# Adjusting strain along [100] under uniaxial stress to reach a chosen transverse strain in HfTiPb2O6 (I4/m)

For HfTiPb2O6 (I4/m), the transverse strain depends on the strain along [100] under uniaxial stress. Runs with MACE-MPA-0 in MACE 0.3.16 find the strain along [100] under uniaxial stress that gives -0.488 %, within 0.090 %. The available settings are -3, -1.5, +1.5 and +3 %. No other setting can be run.

First run at +3 %. Result: -0.828 %.

The value is too low. We know that a crystal that is stretched in one direction usually shrinks across it. So we move to +1.5 %. The result is -0.432 %. This is close enough. The search stops.